The mean nearest-neighbour distance of PdPt5SiGe2 (Amm2) as a function of pressure

The goal is a mean nearest-neighbour distance of 2.479 Å for PdPt5SiGe2 (Amm2), with a tolerance of 0.001 Å. We vary the pressure and calculate each case with PBEsol in VASP 6.6.1. Only a fixed set of settings can be run: 0, 3, 6 and 9 GPa.

The first run, at 9 GPa, gives 2.467 Å. Here the result is too low. Since pressure usually brings the atoms closer together, we can tell where to look rather than guess. The next run uses 3 GPa, and it yields 2.479 Å. This is within the tolerance of the target, so the search ends after two runs.